### Finding the pressure that gives CuBiAsCl (R3m) a chosen band gap

We want the pressure that brings the band gap of CuBiAsCl (R3m) to 0.53 eV, to within 0.01 eV. Calculations with PBE+D3(BJ) in Quantum ESPRESSO are used to find it. Only the settings 0, 1, 2, 3 and 4 GPa can be used for runs.

The first run, at 0 GPa, gives 0.64 eV.

The first run used the setting at one end of the available range, and its result was too high. That leaves only the settings on one side, so the workflow moves on to 2 GPa, which gives 0.53 eV. With that, the target is reached within the tolerance and the workflow stops.